The task is to find, among 11 crystals of two elements, one with a product of resistivity and mean free path of 11.2 ×10⁻¹⁶ Ω m² within 0.3 ×10⁻¹⁶ Ω m². Each candidate is calculated in turn with PBEsol in VASP. Known volumes per atom of the candidates, from earlier calculations, are listed below.

```
candidate     structure  volume per atom (Å³)
Ti2Al          P6_3/mmc                16.067
TiW              P2_1/m                15.731
YAs           rock salt                23.777
IrRu            WC type                13.699
PdPt               R-3m                14.730
In2Au      antifluorite                23.251
PdRh             P4/mmm                14.003
Al3Ag              Pmmm                16.336
LuPt3        Cu3Au type                16.148
VP2              P6/mmm                12.594
In2Tl            P6/mmm                27.062
```

Since earlier results for crystals of two elements mostly pair a larger volume per atom with a larger product of resistivity and mean free path, this trend directs the search.

First comes LuPt3. Its product of resistivity and mean free path is 10.4 ×10⁻¹⁶ Ω m². The result lies below the target, so Al3Ag, whose volume per atom is larger at 16.336 Å³, is tried. It gives 7.4 ×10⁻¹⁶ Ω m². The result for Al3Ag moved away from the target, against the rule of thumb, so volume per atom is not all that counts. The search continues. To bring the value up, In2Au is taken next, since its volume per atom is larger (23.251 Å³). The result is 11.2 ×10⁻¹⁶ Ω m². Match found. The search is complete after three runs.